The pressure at which the density of TaReTeSe3 (P3m1) attains 9.72 g/cm³, to within 0.05 g/cm³, is to be determined. For this purpose, calculations are carried out with PBE+D3(BJ) using VASP. The settings open to calculation are restricted to 0, 1.5, 3 and 6 GPa.

The search is begun at 0 GPa, where 9.36 g/cm³ is obtained.

The value obtained so far is too low. Since pressure raises the density, the next run is made at 1.5 GPa, which gives 9.69 g/cm³.

Since this falls within the tolerance, the search is complete, two runs having been made.